Which of 11 films with (11-20) faces has a maximum atomic spin moment of 2.13 μB, within 0.10 μB? We calculate the maximum atomic spin moment for one candidate at a time, with PBE in VASP.

Here is the mean nearest-neighbour distance of each candidate, as known from earlier calculations.

```
candidate       crystal structure                    film  mean nearest-neighbour distance (Å)
TiMo2N3(11-20)                  –  9 Å, Ti at the surface                                 2.10
Mn2BiSb(11-20)              P-6m2                   6.3 Å                                 2.76
FeCuSe2(11-20)               P3m1                   5.9 Å                                 2.33
TiNbN2(11-20)               P-6m2                   5.9 Å                                 2.05
CoPt(11-20)                  R-3m                   4.1 Å                                 2.50
MgFeB4(11-20)              P6/mmm                   7.5 Å                                 1.91
NaNdS2(11-20)                R-3m                   4.1 Å                                 2.66
FeNi(11-20)               WC type                   6.3 Å                                 2.44
CoAg(11-20)                  R-3m                   5.4 Å                                 2.46
CoNiPd(11-20)                P3m1                   6.6 Å                                 2.43
Ta5V2N7(11-20)                  –  10 Å, V at the surface                                 2.14
```

Earlier results for films with (11-20) faces show that those with a larger mean nearest-neighbour distance mostly have a larger maximum atomic spin moment. We use this to guide the choice.

1. We start with CoNiPd(11-20). The result is 2.00 μB.
2. We need a higher value, so we move to a larger mean nearest-neighbour distance. CoAg(11-20) has 2.46 Å and gives 1.88 μB.
3. Here the guide does not hold. CoAg(11-20) moves away from the target, so the mean nearest-neighbour distance is not the whole story. We go on. We need a higher value, so we move to a larger mean nearest-neighbour distance. CoPt(11-20) has 2.50 Å and gives 2.07 μB.

This is the crystal we are looking for, so the search ends.